Minimum optical phonon frequency of HfO2 (P4_2/nmc) as a function of biaxial strain in the (110) plane

This section describes a search for the biaxial strain in the (110) plane that brings the minimum optical phonon frequency of HfO2 (P4_2/nmc) to 87 cm⁻¹, within 3 cm⁻¹. All runs use PBE in VASP 6.6.1. Calculations are available only at the following settings: -3, -2, -1 and 0 %.

Starting at 0 %, the value obtained is 42 cm⁻¹.

With the first run placed at the limit of the range and its value below the target, the choice of direction is fixed. The workflow proceeds to -2 %, for which the result is 86 cm⁻¹. This is sufficiently close to 87 cm⁻¹, and the search concludes at this point.